This section looks for the biaxial strain in the (001) plane that gives AlPS4 (P-42c) a volume per atom of 23.342 Å³, within 0.020 Å³. All runs use PBE+D3(BJ) in GPAW 26.7.0. Calculations are available only at 0, +0.8, +1.6 and +2.4 %.

At 0 %, the first run gives 23.244 Å³.

A result that is too low calls for a change of setting. The change is chosen because stretching a crystal usually gives it more volume. +0.8 % is taken next. It yields 23.344 Å³.

This value is close enough to the target. The search is complete.

By interpolation, the setting for exactly 23.342 Å³ is about +0.784 %.